Search among 11 crystals that contain arsenic for a Young's modulus of 110 GPa, within 3 GPa. Each candidate is calculated separately with PET-OMat-S+D3(BJ), using UPET.

Previous calculations provide the mean nearest-neighbour distance of all candidates. They are collected in the following table.

```
candidate     structure  mean nearest-neighbour distance (Å)
CsZnAs            P-6m2                                2.908
In5AsP4            Imm2                                2.559
Al6SbAs3P2           Cm                                2.420
AlGaInSbAs2          Pm                                2.529
Al3Ga5Sb6As2         Pm                                2.571
GaIn3Sb3As         Aem2                                2.646
Al4AsP3             R3m                                2.370
Al2AsP             P3m1                                2.388
Bi4AsTe4Br         C2/m                                3.037
In4SbAsP2            Pm                                2.601
Ga3AsP2            Imm2                                2.371
```

Among crystals that contain arsenic, a larger mean nearest-neighbour distance has mostly gone with a lower Young's modulus in earlier results. The search uses this as a guide. For GaIn3Sb3As, the first candidate, the calculated Young's modulus is 57 GPa. Too low, so a smaller mean nearest-neighbour distance is chosen: Ga3AsP2, at 2.371 Å. Result: 116 GPa. A line through the last two points meets the target at a mean nearest-neighbour distance of about 2.399 Å. Al2AsP, with 2.388 Å, lies closest and yields 108 GPa. The tolerance is met, and the search ends with this crystal.